Finding the biaxial strain in the (001) plane that gives Sc4InN5 (C2/m) the volume per atom I want

To find the biaxial strain in the (001) plane at which Sc4InN5 (C2/m) has a volume per atom of 12.149 Å³ (within 0.020 Å³), I ran a series of SevenNet-l3i5 calculations with SevenNet 0.13.0. The calculations can only be done at -1, 0, +1 and +2 %, not at values in between.

The first run, at -1 %, gives 11.666 Å³. At this point the result is too low. We know that stretching a crystal usually gives it more volume, so the search moves to +1 %, and that run gives 11.977 Å³. Following a linear estimate based on the last two runs, the target lies near +2.1 %. The nearest available choice, +2 %, gives 12.139 Å³. That meets the target within the tolerance, so we can stop here.